## Which biaxial strain in the (100) plane gives Al2GaN3 (C222) the wanted minimum direct gap

This section looks for the biaxial strain in the (100) plane at which the minimum direct gap of Al2GaN3 (C222) is 5.3 eV, within 0.1 eV. All runs use PBE0@PBE in GPAW. Structures used here come from an earlier relaxation with r2SCAN. Calculations can be carried out only at the following settings: 0, +1, +2 and +3 %.

At +3 %, the first run gives 4.8 eV. Because the opening run used the extreme setting and fell short of the target, the remaining options all lie on one side of it. Next in line is +1 %, with a result of 5.1 eV. The last two runs, joined by a straight line, put the target near -0.3 %. 0 % is the closest available setting and gives 5.3 eV. The search is complete, since this value is within the tolerance.